### Finding the pressure that gives Rh (fcc) a chosen lattice parameter a

The task: find the pressure at which Rh (fcc) has a lattice parameter a of 3.755 Å, give or take 0.003 Å. Calculations with MS2, run in GPAW 26.7.0, will answer it. In this tutorial, the only settings we can run are 0, 5, 10 and 15 GPa.

Our first try is at 0 GPa, and it gives 3.795 Å.

So far the value is too high. Since pressure usually shortens the lattice parameters, the next setting should lie on the side this points to, so we try 10 GPa. It gives 3.755 Å.

Since this lies within the tolerance, no further runs are needed.